## Choice of biaxial strain in the (10-10) plane for a target strain normal to the plane of Ba2NaLiAs2 (P-62m)

We search for the biaxial strain in the (10-10) plane that brings the strain normal to the plane of Ba2NaLiAs2 (P-62m) to 2.37 %, within 0.40 %, using CHGNet 0.3.0 calculations in the chgnet package. The available settings are limited to -3, -1.5, +1.5 and +3 %.

We start at +3 % and obtain -3.66 %.

Because a crystal that is stretched in a plane usually gets thinner across it, a value that is too low points to the next setting, -1.5 %. It gives 2.42 %.

This is within tolerance of the target, 2.37 %, and the search ends after two runs.